The task was to determine the strain along [001] under uniaxial stress that brings the volume per atom of TiSi (Pnma) to 15.06 Å³ within 0.02 Å³. I used PBE in the unnamed plane-wave code for this. The calculations can only be carried out at 0, +1, +2 and +3 %, so the answer is limited to these settings.

The starting point was 0 %, where the result was 14.92 Å³.
It is known that stretching a crystal usually gives it more volume. As the value was too low, the next run used +2 %, and the result was 15.10 Å³.
With the target between the values at 0 % and +2 %, I chose +1 % in between. It gave 15.01 Å³.
The search ends without a suitable setting. Between the neighbouring settings +1 % and +2 %, the results enclose 15.06 Å³, yet both fall outside the tolerance. The nearest is +2 %, at 15.10 Å³, and linear interpolation places the target at roughly +1.6 %.